Objective: find the biaxial strain in the (0001) plane at which the phonon-limited electron mobility at 300 K normal to the strained plane of Al4C3 (R-3m) reaches 163 cm²/(V s) within 5 cm²/(V s). Each run is a PBEsol calculation in Quantum ESPRESSO. The mobility also draws on other calculations: HSE06 bands from VASP, and GGA electron–phonon couplings from Quantum ESPRESSO. Runs are available only at the following settings: -0.5, 0, +0.5 and +1 %.

First run: setting 0 %, result 128 cm²/(V s).

This is below the target. One run does not show in which direction to move, so a second run is made at -0.5 %. It gives 166 cm²/(V s).

The search is terminated: the tolerance is satisfied after two runs.